The goal is a volume per atom of 12.71 Å³ for BaTiO3 (P4mm), with a tolerance of 0.01 Å³, and the setting we vary is the biaxial strain in the (001) plane. Each run is a PBEsol+U calculation in Quantum ESPRESSO 7.5. The set of possible runs is limited to -1, -0.5, 0 and +0.5 %.

Starting at 0 %, the result is 12.77 Å³. The current value is too high. It is known that stretching a crystal usually gives it more volume. Following that, the next setting is -1 %, with a result of 12.67 Å³. If we draw a straight line through the last two runs, it reaches the target at about -0.60 %. The nearest setting we can use is -0.5 %, and that gives 12.72 Å³. This is close enough to the target of 12.71 Å³, and we can stop.

Here are all the runs described above, in the order they were made.

| strain (%) | volume per atom (Å³) |
|---|---|
| 0 | 12.77 |
| -1 | 12.67 |
| -0.5 | 12.72 |